Among 12 crystals that contain sodium, one with a Fermi velocity of 4.917 ×10⁵ m/s, within 0.300 ×10⁵ m/s, is sought. Calculations with r2SCAN in VASP 6.6.1 are run one candidate at a time.

For each candidate, the known mean atomic mass is shown in the table.

| candidate | mean atomic mass (u) |
|---|---|
| NaTiO2 (R3m) | 26 |
| Na2InPb (F-43m) | 92 |
| NaTaP2 (R-3m) | 66 |
| NaGaTeSe (P4mm) | 75 |
| NaGa2 (I4/mmm) | 54 |
| NaPbO2 (P4/mmm) | 66 |
| NaTaAs2 (R-3m) | 88 |
| NaMoSO (R3m) | 42 |
| NaCuO2 (P4/mmm) | 30 |
| NaTiO2 (R-3m) | 26 |
| NaCdO2 (P4/mmm) | 42 |
| NaHg (R-3m) | 112 |

For crystals that contain sodium, earlier results link the mean atomic mass and the Fermi velocity. A higher mean atomic mass mostly means a higher Fermi velocity. The choice of candidates follows this rule.

We start with Na2InPb, which gives 6.338 ×10⁵ m/s.

Too high. A crystal with a lower mean atomic mass is next. NaGaTeSe has 75 u and gives 8.143 ×10⁵ m/s.

The result for NaGaTeSe moved away from the target, against the rule of thumb. So the mean atomic mass is not all that counts. The search goes on. Since the value is too high, we move to a lower mean atomic mass. The candidate is NaMoSO (42 u), which gives 4.726 ×10⁵ m/s.

The result is close enough to the target of 4.917 ×10⁵ m/s. This crystal is the answer, found after three runs.